Target: a minimum direct gap of 0.53 eV, within 0.10 eV. Candidates: 14 crystals that contain cadmium. Each is calculated in turn with TPSS in VASP 6.6.1. Structures were relaxed with r2SCAN before these calculations. The table lists the mean atomic mass of all candidates, known beforehand.

| candidate | structure | mean atomic mass (u) |
|---|---|---|
| MgZnCd2Se4 | Cm | 79 |
| CdRh2O4 | spinel | 55 |
| YNbCd2O6 | Cc | 50 |
| HfCd4SnO8 | P2/m | 62 |
| MgCd2HgS4 | Cm | 72 |
| Cd3TeSeS | Imm2 | 96 |
| Y2CdP2Br2 | R3m | 73 |
| CdSi2SnO6 | C2/c | 38 |
| BaCd2P2 | P-3m1 | 85 |
| Cd4Te3Se | R3m | 114 |
| Mg2CdWO6 | Imm2 | 44 |
| Mg2CdWSe6 | Imm2 | 82 |
| Cd8Se5S3 | R3m | 87 |
| MgZn2CdS4 | Amm2 | 49 |

For crystals that contain cadmium, earlier results indicate that the minimum direct gap is mostly smaller where the mean atomic mass is higher. The search uses this to decide which candidate to try.

1. Starting with BaCd2P2 gives a minimum direct gap of 0.83 eV.
2. That is too high. So the next candidate has a higher mean atomic mass: Cd3TeSeS, with 96 u. It gives 0.70 eV.
3. A straight line through the last two points meets the target near a mean atomic mass of 110 u. Among those left, Cd4Te3Se is nearest with 114 u. Its result is 0.55 eV.

This is the one that was looked for, with the target of 0.53 eV met.